**Which of the crystals of space group P-43m that contain nitrogen meets the band gap requirement**

The goal is a band gap of 2.78 eV, within 0.10 eV, and the candidates are 13 crystals of space group P-43m that contain nitrogen. Calculations with r2SCAN in the unnamed plane-wave code are done for one candidate at a time. Earlier calculations give the mean nearest-neighbour distance of each candidate, as listed below.

```
candidate  mean nearest-neighbour distance (Å)
Zn3GaN4                                  1.939
ScB3N4                                   1.693
GaSb3N4                                  2.110
Sc3InN4                                  2.113
Sc3GaN4                                  2.037
AlIn3N4                                  2.008
Ga4AsN3                                  2.054
In4PN3                                   2.239
Al3BN4                                   1.739
ScGa3N4                                  1.978
B4As3N                                   1.848
Al3InN4                                  1.938
Sc3AlN4                                  2.001
```

For crystals of space group P-43m that contain nitrogen, earlier results indicate that the band gap is mostly smaller where the mean nearest-neighbour distance is larger. The choice of candidates follows this trend. A first calculation for Al3InN4 gives a band gap of 3.01 eV. That is too high. A candidate with a larger mean nearest-neighbour distance is needed, so ScGa3N4 (1.978 Å) comes next and gives 2.80 eV. The result lies within the tolerance, which makes this the crystal the search set out to find.